This search looked among 8 crystals of 5 elements for one with a band gap of 1.766 eV, within 0.050 eV. Candidates were calculated one after another using revPBE in VASP 6.6.1. Relaxed structures were taken from prior PBE calculations. Known values of mean atomic mass for the candidates are listed below.

| candidate | mean atomic mass (u) |
|---|---|
| Zn6Be4Te6Se3S (Pm) | 73 |
| NaCa2LaTi4O12 (P-42m) | 31 |
| Zn3Be2Te3SeS (Pm) | 71 |
| CsRbP2H4O8 (Pm) | 26 |
| Ba2NaLaTi4O12 (P4/mmm) | 41 |
| NaLaTi4Pb2O12 (P-42m) | 48 |
| Zn6Be4Te6SeS3 (Pm) | 68 |
| Cs2Sn2IBrCl4 (P4/mmm) | 85 |

In earlier results for crystals of 5 elements, those with a higher mean atomic mass mostly had a smaller band gap, and this trend guided the search.

First, Zn3Be2Te3SeS was calculated, giving 0.724 eV.

Since the value was too low, NaLaTi4Pb2O12 was calculated next, as its mean atomic mass of 48 u was lower. The result was 1.761 eV.

This crystal satisfied the target within the tolerance, and no further candidates were checked.